Calculations with PBE in VASP 6.6.1 were used to establish the share of Cd replaced by Hg at which Zn2Cd3Te5 (Imm2) attained a volume per atom of 33.73 Å³, with a tolerance of 0.02 Å³. The grid of settings comprised 0, 33.3, 66.7 and 100 % only.

Starting at 66.7 %, we obtained 33.60 Å³.

Since the value was below the target and one run gave no indication of direction, a second calculation was performed at 0 %, yielding 33.40 Å³.

Since the previous step went the wrong way, a run at 100 %, on the opposite side, was carried out. It yielded 33.72 Å³.

This lay close enough to the target of 33.73 Å³, and the search stopped after three runs.

In the order of execution, the runs described in this section were as follows.

```
share replaced (%)  volume per atom (Å³)
66.7                               33.60
0                                  33.40
100                                33.72
```